**Search over share of N replaced by P for a chosen density of BN (wurtzite)**

For BN (wurtzite) we search for the share of N replaced by P that gives a density of 3.09 g/cm³ within 0.03 g/cm³. Each run is a MACE-MPA-0 calculation in MACE. Only 0, 25, 50 and 100 % are available as settings for a run.

At 0 % the result is 3.52 g/cm³. The first run sat at one end of the available range and came out too high, so only settings on one side remain. The next run uses 50 % and gives 3.09 g/cm³. 3.09 g/cm³ at 50 % meets the target of 3.09 g/cm³, so we stop here after two runs.